**Searching crystals that contain antimony for a target mean nearest-neighbour distance**

Among 16 crystals that contain antimony, we look for a mean nearest-neighbour distance of 2.643 Å within 0.030 Å. Candidates are run one after another with r2SCAN+D3(BJ) in VASP. For guidance, the known mean atomic mass of every candidate is listed here.

```
candidate	mean atomic mass (u)
Al4GaSb2As3 (I-4m2)	65
Sb2Te2Se (R-3m)	116
Ga2In2Sb3P (Amm2)	96
AuSbP2Se6 (C2)	85
NbSbS4 (Cm)	57
BiSbTe3 (P2/m)	143
Sb2Te (P-3m1)	124
Sb4Te3Se3 (Pm)	111
GaBSb2 (R3m)	81
AlB4Sb2N3 (Cm)	36
In3Sb2P (Imm2)	103
BiSb3S8 (Cm)	69
Bi3SbTeSe3S2 (Cm)	118
GaAlSb2 (Cm)	85
SnSb (rock salt)	120
InSbSe3 (C2/m)	95
```

Guiding the search is a trend seen earlier in crystals that contain antimony, whose members with a higher mean atomic mass mostly show a larger mean nearest-neighbour distance.

A first run on BiSbTe3 yields 3.047 Å. The value lies above the target. Next is Sb4Te3Se3, whose mean atomic mass of 111 u is lower, and it gives 2.845 Å. A straight line through the last two results puts the target at a mean atomic mass of about 79 u. Of the candidates left, GaBSb2 comes nearest with 81 u, and it gives 2.378 Å. The linear estimate from the last two results is a mean atomic mass of about 98 u. Ga2In2Sb3P, with 96 u, is nearest among those left and gives 2.581 Å. A linear estimate based on the last two results gives a mean atomic mass of about 101 u. Of the remaining crystals, In3Sb2P is closest at 103 u, and its result is 2.643 Å. That matches the target of 2.643 Å, and the search among crystals stops here.